The task is to find the biaxial strain in the (0001) plane at which SrGaSiH (P3m1) has a density of 4.19 g/cm³, to within 0.01 g/cm³. The calculations use PBEsol in Quantum ESPRESSO 7.5. Keep in mind that runs exist only for -2, -1, 0, +1 and +2 %, so the answer must be one of these settings.

A first calculation at 0 % yields 4.29 g/cm³. Because stretching a crystal usually lowers its density, a result that is too high tells us which side to search on. The next run uses +1 % and gives 4.24 g/cm³. A linear estimate from the last two results puts the target near +2.0 %. We run the closest available setting, +2 %, and obtain 4.20 g/cm³. This meets the target within the tolerance, and the search stops after three runs.